This entry records a search among 13 crystals of three elements for a minimum direct gap of 2.022 eV, within 0.100 eV. I run LDA in PySCF for one candidate at a time. Before these calculations I relaxed the structures with PBE.

Each candidate is listed with its mean atomic mass, known beforehand.

```
candidate,structure,mean atomic mass (u)
LiLaO2,P3m1,44.46
Pb4SeS3,R-3m,125.49
PbTiO3,Amm2,60.61
SrTiO3,cubic perovskite,36.70
Li8ZrO6,R-3,16.18
Al5AsP4,R3m,33.37
In2SeS,Pmn2_1,85.17
CsPbBr3,I4/mcm,115.96
AlInAs2,R3m,72.91
BaTiO3,Amm2,46.64
BaTiO3,cubic perovskite,46.64
CsGeCl3,R3m,62.38
ZnCdSe2,P-4m2,83.93
```

In earlier results for crystals of three elements, the mean atomic mass and the minimum direct gap mostly move in opposite directions, with a higher mean atomic mass usually meaning a smaller minimum direct gap. This guides my choice.

The first candidate is Pb4SeS3, and its minimum direct gap comes out as 0.320 eV. The value falls short, so the next candidate is ZnCdSe2, with the lower mean atomic mass of 83.93 u. I get 0.420 eV. The result is too low. Next is LiLaO2, whose mean atomic mass is lower at 44.46 u, and it gives 1.885 eV. Drawing a straight line through the two most recent results, the target corresponds to a mean atomic mass of roughly 40.77 u. Of the candidates left, SrTiO3 (36.70 u) is nearest, and its result is 2.089 eV. So this is the one, found after four runs.